Goal: pick, from 9 crystals that contain titanium, a crystal with a density of states near the Fermi level of 0.58 states/eV per atom within 0.02 states/eV per atom. The density of states near the Fermi level comes from PBEsol runs in GPAW 26.7.0, one candidate at a time. A prior rev-vdW-DF2 relaxation fixes the structures used here. Below, the table shows the mean atomic mass already available for all candidates.

| candidate | structure | mean atomic mass (u) |
|---|---|---|
| TiWP2Cl2 | P-6m2 | 61 |
| TiWTeSe3 | P3m1 | 99 |
| TiPt2Se3S3 | P3m1 | 86 |
| TiWSeS3 | P3m1 | 68 |
| TiMoTe4 | P-6m2 | 109 |
| TiMoSnS6 | Cm | 51 |
| Ti2Pd | I4/mmm | 67 |
| Ti2Si3Sn2C3 | P3m1 | 45 |
| HfTiSe4 | P-3m1 | 90 |

Earlier results for crystals that contain titanium show that a higher mean atomic mass mostly goes with a lower density of states near the Fermi level. This guides the choice of the next candidate.

The first calculation, for TiMoTe4, returns a density of states near the Fermi level of 0.35 states/eV per atom. Below target. Next comes TiPt2Se3S3, with a lower mean atomic mass (86 u), and the result is 0.18 states/eV per atom. Contrary to the guiding rule, TiPt2Se3S3 lands further from the target. The mean atomic mass does not decide the outcome alone, and we go on. To raise the value, we pick a crystal with a lower mean atomic mass, Ti2Si3Sn2C3 at 45 u. It gives 0.58 states/eV per atom. That result matches the target within the tolerance, and this crystal is the one the search looks for.